### On the choice of biaxial strain in the (010) plane for a given volume per atom of PtMo (Pmma)

At what biaxial strain in the (010) plane does PtMo (Pmma) attain a volume per atom of 15.36 Å³, to within 0.03 Å³? Calculations with PBEsol in GPAW 26.7.0 are used to answer this. Within this study, a crystal can be evaluated at 0, +0.75, +1.5 and +2.25 % only.

The initial setting is 0 %. This gives 14.87 Å³. So far the value is too low. It is known that stretching a crystal usually gives it more volume. The search therefore moves to +1.5 %, and the result is 15.20 Å³.

Drawing a straight line through the two most recent points, one expects the target at roughly +2.23 %. The run at +2.25 %, the nearest available setting, gives 15.37 Å³. The target of 15.36 Å³ is thereby met within the tolerance, and the search stops here.

The following table summarises all runs in the sequence in which they were performed.

```
strain (%)  volume per atom (Å³)
0                          14.87
1.5                        15.20
2.25                       15.37
```